## Finding the pressure that gives NbSnS2 (P6_3/mmc) the wanted lattice parameter a

This part concerns NbSnS2 (P6_3/mmc). Using PET-OMAD-S calculations in UPET 0.3.1, I search for the pressure at which its lattice parameter a is 3.2181 Å, give or take 0.0040 Å. Runs are possible only at 0, 1.5, 3, 4.5 and 6 GPa, so the answer has to come from these settings.

I started at 0 GPa, which gives 3.3013 Å.

The value so far was too high. Since pressure usually shortens the lattice parameters, I moved to 1.5 GPa, on the side this points to, and obtained 3.2784 Å.

Fitting a line to the last two runs puts the target at about 5.4 GPa, so I went to 6 GPa as the nearest setting. It gives 3.2176 Å.

That is close enough to the target of 3.2181 Å, and the search ends here.